The aim is to find which of 11 crystals with the half-Heusler structure has a volume per atom of 18.283 Å³, within 0.500 Å³, calculating one candidate at a time with PET-MAD-S 1.6 in UPET. The table gives the known mean atomic mass of every candidate.

| candidate | mean atomic mass (u) |
|---|---|
| ZnHF | 28.46 |
| YPtSb | 135.25 |
| YPdGe | 89.32 |
| ZnAgP | 68.07 |
| NaBeAs | 35.64 |
| ZnNiSb | 81.94 |
| AlCuRu | 63.87 |
| LiZnN | 28.78 |
| ZnCuAs | 67.95 |
| TiPtGe | 105.19 |
| NaAgO | 48.95 |

Earlier results for crystals with the half-Heusler structure show that those with a higher mean atomic mass mostly have a larger volume per atom. This guides the choice among the candidates. Starting with LiZnN, the calculation gives 9.634 Å³. The value lies below the target. A candidate with a higher mean atomic mass is needed. TiPtGe, at 105.19 u, gives 17.543 Å³. Since the result is too low, YPtSb is chosen next for its higher mean atomic mass of 135.25 u, and it gives 23.733 Å³. Closest so far is TiPtGe, at 17.543 Å³. Based on the results and the search rule, the wanted mean atomic mass lies between 105.19 u and 135.25 u, but none of the candidates still untried falls there. The search is therefore closed without a match.